The following runs, performed with PBEsol in the unnamed code, seek the pressure that brings the lattice parameter a of Ti2AlAuO6 (P4/mmm) to 3.733 Å, with a tolerance of 0.004 Å. Calculations are available only at the following settings: 0, 3, 6, 9 and 12 GPa.

At 0 GPa, the initial calculation yields 3.794 Å.

So far the result is too high. It is known that pressure usually shortens the lattice parameters. The search therefore moves to 3 GPa, which yields 3.772 Å.

Linear estimation from the two latest results suggests a setting of about 8.3 GPa. The nearest one available, 9 GPa, returns 3.732 Å.

This value meets the target of 3.733 Å within the tolerance, which concludes the search.